Calculations with r2SCAN in VASP were used to establish the pressure at which In6Se7 (P2_1/m) attained a lattice parameter c of 17.5912 Å, with a tolerance of 0.0300 Å. The grid of settings comprised 0, 1, 2 and 3 GPa only.

The initial setting was 0 GPa, giving 17.9077 Å. The result was too high. It is known that pressure usually shortens the lattice parameters. The search therefore moved to 1 GPa, and this run gave 17.6915 Å. Proceeding further in the same direction, to 2 GPa, gave 17.5170 Å. No available setting reproduced the target of 17.5912 Å within the tolerance. It lay between the results for the neighbouring settings 1 GPa and 2 GPa. The better of these was 2 GPa, with 17.5170 Å, and a straight line through both results crossed the target at approximately 1.6 GPa.